At what biaxial strain in the (100) plane does the volume per atom of Ge2SnN4 (P2_1/m) reach 13.60 Å³, to within 0.01 Å³? We answer this with calculations using r2SCAN in VASP 6.6.1. Calculations can only be run at the following settings: -1.5, -1, -0.5 and 0 %.

We start at 0 %, which gives 13.75 Å³. At this stage the value is too high. We know that stretching a crystal usually gives it more volume, so we move to -1 % and obtain 13.60 Å³. The target of 13.60 Å³ is met within the tolerance, and the search ends here.